Search among crystals of four elements for a target minimum direct gap

Which of 9 crystals of four elements has a minimum direct gap of 0.23 eV, within 0.04 eV? I calculated the minimum direct gap with PBEsol+D3 in SIESTA 5.4.2, one candidate at a time. I already had the mean atomic mass for each candidate, as given below.

```
candidate	mean atomic mass (u)
KAg2PS4 (I-42m)	51.76
MgZnCdS3 (P3m1)	49.71
In4TeSe2S (P3m1)	97.11
Sr2Sb2S3O2 (C2/m)	60.77
Zn4CdSe4S (Imm2)	72.19
GaAgTeSe (I2_12_12_1)	96.04
Mg2ZnCdO4 (Pm)	36.30
AlIn4SbP4 (Cm)	73.19
Al2Ga2Se3S (P3m1)	57.80
```

For crystals of four elements, earlier results indicate that a higher mean atomic mass mostly goes with a smaller value of minimum direct gap, and I chose the candidates with this in mind.

For the first candidate, Al2Ga2Se3S, the minimum direct gap is 1.39 eV.

Since the result is too high, the next candidate has a higher mean atomic mass. I chose In4TeSe2S (97.11 u), which gives 0.22 eV.

This crystal meets the target of 0.23 eV, and I ended the search here.